### Targeting a prescribed volume per atom of Ta2VC3 (I4/mmm) via the biaxial strain in the (001) plane

We determine the biaxial strain in the (001) plane at which the volume per atom of Ta2VC3 (I4/mmm) reaches 10.60 Å³ within 0.02 Å³, using revTPSS calculations in VASP. Calculations are available only at the following settings: -0.75, 0, +0.75 and +1.5 %.

The first run, at 0 %, gives 10.47 Å³. The result so far is too low. Given that stretching a crystal usually gives it more volume, +1.5 % is chosen next and yields 10.73 Å³. From a straight line through the last two runs, the target lies at about +0.75 %. The run at +0.75 %, the closest available setting, gives 10.60 Å³. With this result inside the tolerance, the search concludes after three runs.

All runs described above are listed below in the order performed.

```
strain (%)  volume per atom (Å³)
0                          10.47
1.5                        10.73
0.75                       10.60
```